A wanted mean nearest-neighbour distance for AlGaIn4Te3Se3 (single layer) by adjusting the biaxial strain in its plane

The question is which biaxial strain in its plane gives AlGaIn4Te3Se3 (single layer) a mean nearest-neighbour distance of 2.582 Å, with a tolerance of 0.001 Å. PBEsol calculations in GPAW settle it. Only the settings -1.5, -0.75, 0, +0.75 and +1.5 % are available for calculation, and no values in between can be run.

First, +1.5 %: the run gives 2.596 Å.
It is known that stretching a crystal usually moves its atoms apart. Because the current value is too high, the next run used 0 % and obtained 2.582 Å.
Since the result is within the tolerance, the search ends.